Finding the biaxial strain in the (10-10) plane that gives BN (wurtzite) a chosen minimum direct gap

The question is at which biaxial strain in the (10-10) plane the minimum direct gap of BN (wurtzite) reaches 10.161 eV, within 0.010 eV. Calculations with G0W0@PBE in ABINIT are used to answer it. The atomic positions and cell shapes had been optimised with PBEsol in advance. The accessible settings are limited to 0, +0.5, +1 and +1.5 %.

A first run at +1.5 % gives 10.026 eV.

The opening run, at an outermost setting, returned a value below the target. All remaining candidates lie on one side of it. The search continues with +1 %, which gives 10.114 eV.

A straight line through the last two runs reaches the target at about +0.73 %. The nearest available setting is +0.5 %, which gives 10.163 eV.

The target of 10.161 eV is thus met within the tolerance. The search ends after three runs.